For BaHf2PbO6 (P4/mmm), we search for the pressure that brings the band gap to 3.497 eV. A result within 0.010 eV counts as a match. The method is PBEsol, and the program is VASP. The runs are limited to 0, 2.5, 5 and 7.5 GPa.

The first result, at 0 GPa, is 3.416 eV.

The search started at one end of the range, and the result was too low. That leaves only the settings on one side. I chose 2.5 GPa for the next run. The result was 3.471 eV.

The direction was right, but the step was too small. A run at 5 GPa, further along, gives 3.524 eV.

2.5 GPa and 5 GPa are neighbouring settings. Their results enclose the target of 3.497 eV. Still, both miss the tolerance. The nearer result is for 2.5 GPa, at 3.471 eV. A straight line between them meets the target at about 3.7 GPa.